Among 10 crystals that contain phosphorus, which one has an effective hole mass of 0.30 mₑ to within 0.01 mₑ? I find out by calculating candidates one by one with MS2, in VASP 6.6.1.

The following table collects the minimum direct gaps of the candidates, taken from earlier calculations.

```
candidate          minimum direct gap (eV)
GaInP2 (P-4m2)                       1.462
AlGaAsP (R3m)                        1.703
AlInP2 (P3m1)                        2.052
CaP2C (R-3m)                         1.127
Al3Ga2AsP4 (Imm2)                    1.915
ScAlP2 (P3m1)                        2.124
AlBP2 (P3m1)                         1.884
Al2AsP (R3m)                         2.594
In4SbP3 (P-43m)                      0.331
GaAlP2 (P3m1)                        2.167
```

For crystals that contain phosphorus, earlier results show that a larger effective hole mass mostly comes with a larger minimum direct gap. This guides my choice among the candidates.

For GaAlP2, the first candidate, the result is 0.35 mₑ. To bring the value down I take ScAlP2, whose minimum direct gap of 2.124 eV is smaller. It yields 1.91 mₑ. With ScAlP2 the value moved the wrong way, which shows that minimum direct gap is not the only factor. I carry on. Since the result lies above the target, I choose a candidate with a smaller minimum direct gap. It is In4SbP3 (0.331 eV), and the result is 0.09 mₑ. The value falls short of the target. Next comes CaP2C, with a larger minimum direct gap of 1.127 eV, and it gives 0.30 mₑ. So this is the crystal the search was meant to find.